Among 13 mercury-doped crystals, a crystal with a change in volume per atom of 0.418 %, within 0.100 %, is sought. Calculations with r2SCAN in the unnamed code are carried out for one candidate after another.

For each candidate, the distance to the site's neighbours had already been calculated. These values are collected in the table below.

| candidate | crystal structure | defect | mean distance to neighbours (Å) |
|---|---|---|---|
| TaAlCo2 | Heusler | Hg-doped, cell of 32 atoms | 2.66 |
| AuPt | WC type | Hg-doped, cell of 36 atoms | 2.86 |
| Ga3InCu4O8 | P2/m | Hg-doped, cell of 32 atoms | 2.16 |
| CdP2 | Pna2_1 | Hg-doped, cell of 24 atoms | 2.59 |
| Ga2SeS2 | I4_1md | Hg-doped, cell of 30 atoms | 2.59 |
| Ga2Te5 | I4/m | Hg-doped, cell of 56 atoms | 2.84 |
| Na2H6SeSO10 | P1 | Hg-doped, cell of 40 atoms | 2.67 |
| GaInCuAgSe4 | I-4 | Hg-doped, cell of 32 atoms | 2.67 |
| Al3InO6 | R3 | Hg-doped, cell of 40 atoms | 2.24 |
| AlGaIn2N4 | I-4 | Hg-doped, cell of 32 atoms | 2.24 |
| ThAl4C4 | I4/m | Hg-doped, cell of 27 atoms | 2.32 |
| Ga4SnSb2Te | I-42m | Hg-doped, cell of 32 atoms | 2.79 |
| Al3Cu2 | P-3m1 | Hg-doped, +1.6% biaxial strain in the (0001) plane, cell of 45 atoms | 2.82 |

Earlier results for mercury-doped crystals show that those with a larger distance to the site's neighbours mostly have a smaller change in volume per atom. This was used to guide the choice of candidates. First, Hg-doped TaAlCo2 is calculated, giving a change in volume per atom of 1.056 %. The last value lies above the target. Moving to a larger distance to the site's neighbours, Hg-doped Ga4SnSb2Te (2.79 Å) is calculated, and 0.857 % is obtained. Since the value is too high, a candidate with a larger distance to the site's neighbours is chosen. Hg-doped AuPt (2.86 Å) gives 0.347 %. The target of 0.418 % is matched within the tolerance by this crystal, and the search was closed after three runs.